Task: find the pressure at which the density of InAsO4 (Cmmm) reaches 6.17 g/cm³, within 0.02 g/cm³. Calculations with PBE in VASP 6.6.1 answer this. The answer must come from runs at 0, 2.5, 5 and 10 GPa, since these are the only settings that can be computed.

The search begins at 0 GPa, with a result of 6.08 g/cm³.

The value is too low. Since pressure raises the density, the next run uses 2.5 GPa, which gives 6.18 g/cm³.

The result lies within the tolerance, and no further runs are needed.